Which of the crystals that contain iron has the wanted net spin moment per atom outside the frozen 4f shells

I am looking for a crystal among 10 crystals that contain iron whose net spin moment per atom outside the frozen 4f shells is 0.97 μB, within 0.04 μB. Each candidate is calculated in turn with PBE in VASP. The following table shows the volume per atom of the candidates, as obtained in earlier calculations.

```
candidate	volume per atom (Å³)
NdGa7Fe5 (Imm2)	14.9
Tm5Fe9P7 (Amm2)	14.2
RbSmFe4As4 (P4/mmm)	19.0
Er3Fe4Ge4 (Immm)	17.0
Er2Fe8Co13B6 (Fm-3m)	10.6
Ho8Ga3Fe (P6_3mc)	24.7
Tb2Zn8Fe (P4/mmm)	18.7
Dy3Ga2Fe6 (Im-3m)	16.4
TmFe2Co4Sn6 (Immm)	16.9
Dy3Al6Fe2 (Pmmn)	18.9
```

The choice is guided by earlier results for crystals that contain iron. In these, crystals with a larger volume per atom mostly have a smaller net spin moment per atom outside the frozen 4f shells.

The first candidate is Ho8Ga3Fe, and its net spin moment per atom outside the frozen 4f shells comes out as 0.00 μB. Too low, so I pick Dy3Ga2Fe6, whose volume per atom is smaller at 16.4 Å³. Its result is 0.98 μB. With this, the crystal that meets the target of 0.97 μB is found, and the search ends.